**AlN (wurtzite): solving for the strain along [1-100] under uniaxial stress that yields a given band gap**

At what strain along [1-100] under uniaxial stress does AlN (wurtzite) reach a band gap of 5.64 eV, to within 0.02 eV? To find out, we run HSE06@PBE calculations in GPAW 26.7.0 at several settings. Structure relaxation was done in an earlier step, using PBEsol. Only the following settings are available for runs: -3, -1.5, 0, +1.5 and +3 %.

Our first setting is +1.5 %, which gives 5.42 eV. Since the result falls short and a single run shows no direction, we check 0 % as well. There the value is 5.54 eV. Going by a straight line through the two latest results, the target should be at roughly −1.2 %. So we take −1.5 %, the nearest available, and obtain 5.65 eV. This is within the tolerance of the target, so the search stops here.

For reference, here are all of the runs from this section in the order they were made.

```
strain (%)  band gap (eV)
1.5                  5.42
0                    5.54
−1.5                 5.65
```